Screening point defects in crystals that contain sulfur by change in volume per atom

Among 15 point defects in crystals that contain sulfur, we seek one with a change in volume per atom of 1.40 %, allowing a deviation of 0.20 %. Each candidate is calculated separately with PBE+D3(BJ), using the unnamed code.

Values of the distance to the site's neighbours for all candidates, taken from earlier calculations, appear in the following table.

```
candidate	crystal structure	defect	mean distance to neighbours (Å)
WMo3Te7S	Pm	As-doped, cell of 48 atoms	2.54
GaIn3Se3S	P3m1	N-doped, −3% biaxial strain in the (0001) plane, cell of 32 atoms	2.13
Sn2TeSeS2	P3m1	P-doped, cell of 36 atoms	2.60
In8TeSe6S	R3m	As-doped, cell of 32 atoms	2.60
Al2Ga2Se3S	P3m1	Bi-doped, cell of 48 atoms	2.74
VMoTeS3	P3m1	Nb-doped, cell of 24 atoms	2.40
Sn2Se3S	P3m1	12.5% Bi	2.83
Hf2Sn2Se3S5	Cm	As-doped, cell of 24 atoms	2.67
NbWMo2S8	Cm	Bi-doped, cell of 24 atoms	2.94
SiSeS	Pban	Br-doped, cell of 48 atoms	2.67
NbSeS	Pm	25% Bi	2.80
PtSnSeS3	P3m1	As-doped, −0.8% biaxial strain in the (0001) plane, cell of 24 atoms	2.71
ReMo3S8	Pmm2	6.25% Br	2.62
VWSeS3	P3m1	As-doped, cell of 24 atoms	2.56
InSbTe2S	R3m	Bi-doped, cell of 35 atoms	3.12
```

In earlier results for point defects in crystals that contain sulfur, a larger change in volume per atom mostly appears together with a larger distance to the site's neighbours, and the search used this relation to decide which candidates to calculate.

1. The first candidate is As-doped In8TeSe6S, which gives -0.66 %.
2. The value falls short, so NbSeS with 25% Bi is calculated next, as its distance to the site's neighbours of 2.80 Å is larger. This gives 8.79 %.
3. A straight line through the last two results puts the target at a distance to the site's neighbours of about 2.64 Å. Of the candidates left, ReMo3S8 with 6.25% Br comes closest, with 2.62 Å, and gives 1.19 %.
4. That result is too low, so the next candidate is a crystal with a larger distance to the site's neighbours: As-doped Hf2Sn2Se3S5, whose distance to the site's neighbours is 2.67 Å. It gives -1.56 %.
5. With As-doped Hf2Sn2Se3S5, the result moved the wrong way despite the rule of thumb, so other factors besides the distance to the site's neighbours play a part. The search is continued. To bring the value up, the search turns to Bi-doped Al2Ga2Se3S, which has a larger distance to the site's neighbours of 2.74 Å. Its result is 1.26 %.

This crystal is the one that was looked for, and the search stopped here.